**Finding the shear strain between [001] and [110] that gives LiAl3 (Cu3Au type) a chosen mean nearest-neighbour distance**

Using PBE in the unnamed code, we look for the shear strain between [001] and [110] that brings the mean nearest-neighbour distance of LiAl3 (Cu3Au type) to 2.78 Å, within 0.01 Å. You may choose only among 0, +2.25, +4.5 and +6.75 %, since no other settings can be run.

We start at 0 %. This gives 2.85 Å. The first run was made at an extreme setting, and the result was above the target. This leaves settings on one side only. We therefore try +2.25 % next and obtain 2.82 Å.

From the last two runs, a linear estimate gives about +5.2 %. The run at +4.5 %, the nearest setting available, yields 2.80 Å. Following a straight line through the last two points, the target should lie near +6.8 %. So the next run is at +6.75 %, the closest setting, and gives 2.78 Å. That is close enough to 2.78 Å, and no further runs are needed.